Goal: find the thickness of a film with (001) faces that brings the work function of TiRuSi (Pnma) to 3.625 eV, give or take 0.002 eV. Method: PBE, code: GPAW. Only 3.6, 7.2, 10.9 and 14.5 Å are available as settings for a run.

Starting point: 14.5 Å, which gives 3.599 eV.

The first run sat at one end of the available range and came out too low, so only settings on one side remain. The next run uses 7.2 Å and gives 3.624 eV. That is within the tolerance, so the search ends here.